Using PET-OMat-S in UPET, I searched for the biaxial strain in the (0001) plane at which the calculated density of Al3Ga2As2P3 (R3m) equals 3.43 g/cm³ to within 0.01 g/cm³. Calculations can be carried out only at the following settings: -1.5, -0.75, 0, +0.75 and +1.5 %.

The initial calculation at 0 % resulted in 3.51 g/cm³.

Given that stretching a crystal usually lowers its density, and that the value so far was too high, the appropriate next setting was +0.75 %. At this setting I found 3.47 g/cm³.

A straight line through the last two runs reaches the target at about +1.50 %. The nearest available setting is +1.5 %, which gave 3.43 g/cm³.

This lies within the tolerance around the target of 3.43 g/cm³, so I ended the search after three runs.